Finding the pressure that gives Ga3InSb4 (R3m) the wanted maximum zone-centre phonon frequency without LO shift

The target is a maximum zone-centre phonon frequency without LO shift of 226.2 cm⁻¹ for Ga3InSb4 (R3m), within 2.0 cm⁻¹, and the setting to be found is the pressure. All runs use PET-OMat-S in UPET. Calculations can be run only at the following settings: 0, 2, 4 and 8 GPa.

At 0 GPa, the first calculation gives 206.2 cm⁻¹. The starting setting sat at the edge of what is available, and the value it produced is too low. That leaves only settings on one side. Running 2 GPa next gives 217.9 cm⁻¹.

Drawing a straight line through the last two results gives about 3.4 GPa for the target. The closest setting that can be run is 4 GPa. It gives 227.2 cm⁻¹. This is within the tolerance, so the search ends here after three runs.